### Worked solution: matching the density of ScAl2BiO6 (I-42m) by choice of pressure

I search for the pressure at which the density of ScAl2BiO6 (I-42m) comes to 6.606 g/cm³, accepting a deviation of 0.020 g/cm³. Each run is a SevenNet-0 calculation in SevenNet. The settings available to me are 0, 2.5, 5, 7.5 and 10 GPa, and nothing in between.

I start at 0 GPa, which gives 6.526 g/cm³. 5 GPa is the next setting I try, because the value is too low and pressure raises the density. It yields 6.691 g/cm³. A straight line through the last two runs reaches the target at about 2.4 GPa. The nearest available setting is 2.5 GPa, which gives 6.610 g/cm³. That is close enough to the target of 6.606 g/cm³, and I stop.